Our question concerns Sc2GaIn2N5 (R3m): for which biaxial strain in the (0001) plane is its mean nearest-neighbour distance equal to 2.229 Å, within a tolerance of 0.001 Å? We answer it by calculation, using VASP 6.6.1 with LDA. Only the settings -0.75, 0, +0.75 and +1.5 % are available for the calculations.

At 0 %, the calculated value is 2.212 Å.

Our result is too low, and we use what is known to decide the next step. As stretching a crystal usually moves its atoms apart, the appropriate setting is +1.5 %. With it we obtain 2.229 Å.

The result meets the target of 2.229 Å within the tolerance, and no further runs are needed.